Biaxial strain in the (0001) plane needed for SiC (P3m1) to reach a target strain normal to the plane

Calculations with PET-OMat-S in UPET were run to find the biaxial strain in the (0001) plane that brought the strain normal to the plane of SiC (P3m1) to -0.154 % within 0.030 %. The available runs covered -1.5, -0.75, +0.75 and +1.5 %, and nothing in between or beyond.

The first run, at -0.75 %, gave 0.145 %. It was known that a crystal that is stretched in a plane usually gets thinner across it. As the current value was too high, the search moved to +1.5 %, which gave -0.259 %. The last two runs, joined by a straight line, indicated about +0.92 %. At +0.75 %, the closest available, the result was -0.134 %. This satisfied the target value, -0.154 %, within the tolerance. The search was stopped after three runs.